## Search among crystals that contain antimony by estimated Vickers hardness

Sought is the one among 10 crystals that contain antimony whose estimated Vickers hardness equals 5.5 GPa within 0.1 GPa. Each candidate is calculated in turn with PET-MAD-S 1.6 using UPET.

For each candidate, earlier calculations provide the volume per atom:

| candidate | structure | volume per atom (Å³) |
|---|---|---|
| AlGa3Sb2P2 | Amm2 | 24.407 |
| In2SbP | R3m | 30.111 |
| GaIn2Sb2As | Cm | 30.593 |
| Ga7Sb5As2 | R3m | 27.154 |
| AlInBSb3 | Cm | 26.662 |
| Ga4B2Sb3P3 | P1 | 20.335 |
| Al6Sb2As3P | P31m | 24.574 |
| AlGaInSb3 | Cm | 31.018 |
| Al6SbAs3P2 | P31m | 23.100 |
| InB2Sb3 | Imm2 | 22.462 |

Since earlier results for crystals that contain antimony show a lower estimated Vickers hardness mostly where the volume per atom is larger, the candidates are chosen with this in mind. For AlGaInSb3, the first candidate, the result is 3.8 GPa. Too low. Moving to a smaller volume per atom, the next choice is AlInBSb3 (26.662 Å³), which yields 5.1 GPa. From a linear estimate through the last two results, the target lies near a volume per atom of 25.322 Å³. The closest remaining candidate is Al6Sb2As3P, at 24.574 Å³, which gives 5.5 GPa. This is the crystal that was looked for, and the search ends here.